# Volume per atom of SiC (P6_3mc) as a function of biaxial strain in the (0001) plane

We search for the biaxial strain in the (0001) plane that brings the volume per atom of SiC (P6_3mc) to 10.93 Å³ within 0.04 Å³, using LDA in CP2K. The setup permits calculations at 0, +1.5, +3 and +4.5 % and at no other settings.

At 0 %, the first run yields 10.07 Å³.
The current result is too low, and stretching a crystal usually gives it more volume. The search therefore tries +1.5 % next and obtains 10.35 Å³.
From the last two runs, a linear estimate gives about +4.6 %. The closest setting is +4.5 %, and it gives 10.92 Å³.
The result lies within the tolerance, which ends the search after three runs.